There are 12 crystals of space group R3m to choose from. We look for one with a minimum direct gap of 4.176 eV, within 0.100 eV, calculating one candidate at a time with WC in FLEUR. Before these calculations, the structures were relaxed with r2SCAN. The table below lists the mean atomic masses of the candidates, which are already known.

| candidate | mean atomic mass (u) |
|---|---|
| YNbNi2Sn2 | 89 |
| CsGeI3 | 117 |
| CdS | 72 |
| CdTe | 120 |
| AlN | 20 |
| Sc2GaIn2N5 | 46 |
| YSc2In2N5 | 48 |
| YTaNi2Sn2 | 104 |
| Sc2Ga2InN5 | 41 |
| ZrSiC2 | 36 |
| KNbO3 | 36 |
| YVNi2Sn2 | 82 |

Among crystals of space group R3m, a higher mean atomic mass has in earlier results mostly gone together with a smaller minimum direct gap. The search draws on this tendency.

A first calculation for YNbNi2Sn2 gives a minimum direct gap of 0.814 eV. The result falls short of the target. We therefore turn to AlN, whose mean atomic mass of 20 u is lower. Its value is 4.154 eV. This lies within the tolerance. This crystal is the one that was sought.